We sought the biaxial strain in the (001) plane at which the mean nearest-neighbour distance of GaMo3 (Pm-3n) reaches 2.511 Å, within 0.002 Å, using PET-MAD-S 1.6 calculations in UPET 0.3.1. Runs can be performed at -2, -1, 0, +1 and +2 %, and at no other setting.

We started at 0 % and obtained 2.546 Å. So far the result is too high. It is known that stretching a crystal usually moves its atoms apart. The search therefore moves to -1 %. There the value is 2.528 Å. Drawing a straight line through the last two results gives about -1.9 % for the target. The closest setting available, -2 %, gave 2.511 Å. This lies within the tolerance of the target value. No further runs are needed.